The band gap of 12 crystals of three elements is calculated one candidate at a time, with PBEsol in ABINIT, until one comes within 0.20 eV of 1.72 eV. The candidates and their mean nearest-neighbour distances, taken from earlier calculations, are as follows.

| candidate | structure | mean nearest-neighbour distance (Å) |
|---|---|---|
| LuZrHf2 | Pmm2 | 3.134 |
| MgAgSn | half-Heusler | 2.793 |
| TaAlO4 | Cmmm | 1.939 |
| NaSbO3 | Cmcm | 2.067 |
| LiGaTe2 | I-42d | 2.650 |
| YScO3 | R32 | 2.139 |
| TiAgPt2 | P-6m2 | 2.703 |
| Ag4IBr3 | Pm-3m | 2.884 |
| LiAgTe | half-Heusler | 2.785 |
| MgTiO3 | cubic perovskite | 2.057 |
| TaNbMo2 | Heusler | 2.768 |
| KMgF3 | cubic perovskite | 2.164 |

For crystals of three elements, a larger mean nearest-neighbour distance has in earlier results usually been accompanied by a smaller band gap. The next candidate was selected accordingly.

For the first candidate, Ag4IBr3, the band gap comes out as 0.35 eV.

This result is too low, so a crystal with a smaller mean nearest-neighbour distance is taken next: LiGaTe2, with 2.650 Å. It gives 1.67 eV.

As the result lies within the tolerance, the search ended with this crystal.